## Dependence of the volume per atom of ZrS2 (Pca2_1) on strain along [100] under uniaxial stress

At which strain along [100] under uniaxial stress does the volume per atom of ZrS2 (Pca2_1) reach 19.365 Å³, within 0.008 Å³? PBEsol calculations in ABINIT are used to find out. Runs are available only at -1.5, -0.75, 0, +0.75 and +1.5 %.

At +1.5 %, the starting point, the result is 19.532 Å³.

The result so far is too high. Since stretching a crystal usually gives it more volume, the next run uses 0 %, which gives 19.449 Å³.

From the last two runs, a straight line places the target at roughly −1.52 %, so the nearest available setting, −1.5 %, is run next and gives 19.368 Å³.

With 19.368 Å³ at −1.5 %, the target of 19.365 Å³ is reached after three runs.